Among 11 crystals that contain cadmium, we looked for one with a band gap of 1.648 eV, allowing 0.200 eV, and evaluated the candidates one by one with HSE06@PBE in GPAW. Each structure was first relaxed with PBE, and these calculations started from the result. The table gives the known mean atomic mass of every candidate.

| candidate | mean atomic mass (u) |
|---|---|
| Li6CdCl8 (Fm-3m) | 29.18 |
| ZrCdB2O6 (R-3) | 32.12 |
| ZnCd3Te2Se2 (Cmm2) | 101.97 |
| MgZnCdHgTe4 (I-4) | 114.14 |
| Zn2CdHgSe4 (P3m1) | 94.96 |
| Mg2ZnCdO4 (Pm) | 36.30 |
| Cs2CdPbBr2Cl4 (P4/mmm) | 88.70 |
| Mg3Cd5O8 (Pm) | 47.68 |
| MgCd2Se3 (P6_3mc) | 81.01 |
| Cd3Cl4F2 (I4/mmm) | 57.45 |
| CaCdAsI (Pmm2) | 88.58 |

Among crystals that contain cadmium, a higher mean atomic mass has mostly gone with a smaller band gap in earlier results, and this guides which candidate to try.

For Li6CdCl8, the first candidate, the band gap is 5.512 eV.

Since the result is too high, we chose ZnCd3Te2Se2, whose mean atomic mass is higher at 101.97 u, and obtained 1.162 eV.

A linear estimate from the last two results points to a mean atomic mass of about 93.84 u. Among those left, Zn2CdHgSe4 (94.96 u) is closest, with a result of 0.877 eV.

The result for Zn2CdHgSe4 moved away from the target, against the rule of thumb, so the mean atomic mass is clearly not all that counts. We continued the search nonetheless. Since the result is too low, we chose MgCd2Se3, whose mean atomic mass is lower at 81.01 u, and obtained 1.791 eV.

This is within the tolerance, so the crystal sought has been found after four runs.